Which of 11 point defects in crystals that contain tellurium has a change in volume per atom of 1.420 %, within 0.100 %? The change in volume per atom is calculated for one candidate at a time with PBE+D3(BJ) in Quantum ESPRESSO.

Each candidate's distance to the site's neighbours is already available from earlier calculations, as shown here.

| candidate | crystal structure | defect | mean distance to neighbours (Å) |
|---|---|---|---|
| BiSb3Te3Se3 | R3m | As-doped, cell of 30 atoms | 2.788 |
| GaInTeSe | R3m | 14.3% Hg, −2.4% biaxial strain in the (0001) plane | 2.675 |
| Bi2Te2Se | R-3m | 14.3% Sb, −1% biaxial strain in the (0001) plane | 3.112 |
| BiSb5Te6 | P3m1 | 20% Ge | 2.742 |
| Hg3TeS2 | C2 | Br-doped, cell of 24 atoms | 2.823 |
| TeSe5 | C2 | I-doped, cell of 24 atoms | 2.841 |
| InTe | P6_3/mmc | P-doped, cell of 32 atoms | 2.548 |
| Ga4Te2SeS | P3m1 | Sb-doped, cell of 32 atoms | 2.625 |
| In8Te2Se3S3 | P3m1 | 4.17% Pb | 2.871 |
| BiSb3Te5S | R3m | Se-doped, cell of 40 atoms | 2.834 |
| BiSbTe2S | R3m | Br-doped, cell of 35 atoms | 3.134 |

Earlier results for point defects in crystals that contain tellurium show that those with a larger distance to the site's neighbours mostly have a larger change in volume per atom. This guides the choice.

P-doped InTe is calculated first and gives -2.231 %. The result lies below the target. A crystal with a larger distance to the site's neighbours comes next, Bi2Te2Se with 14.3% Sb (3.112 Å), and gives 0.035 %. Since the value falls short of the target, we pick Br-doped BiSbTe2S, with a larger distance to the site's neighbours of 3.134 Å. Its result is 1.465 %. That matches the target of 1.420 %, and the search among the crystals stops here.